# Screening crystals that contain gold for a given Fermi velocity

The aim is to find, among 8 crystals that contain gold, a crystal whose Fermi velocity is 2.89 ×10⁵ m/s within 0.20 ×10⁵ m/s. Each candidate is calculated in turn with r2SCAN+rVV10 in VASP. Before these calculations, all structures had been relaxed with PBE+D3(BJ).

The mean atomic mass of each candidate is already known:

```
candidate  structure  mean atomic mass (u)
AuSe       rock salt                   138
Au2IF           Amm2                   135
AuSe       NiAs type                   138
AuSe            C2/m                   138
InAuO2          P3m1                    86
AlAuO2          P3m1                    64
AlAuBrN          R3m                    79
AuSe        wurtzite                   138
```

Earlier results for crystals that contain gold link mean atomic mass and Fermi velocity: where the mean atomic mass is higher, the Fermi velocity is mostly higher. This rule guides the search.

The first candidate is AlAuO2, and its Fermi velocity comes out as 1.38 ×10⁵ m/s. The value falls short, so the next candidate has a higher mean atomic mass: AlAuBrN (79 u), giving 2.97 ×10⁵ m/s. It is therefore the crystal that was sought, and no further candidates need checking.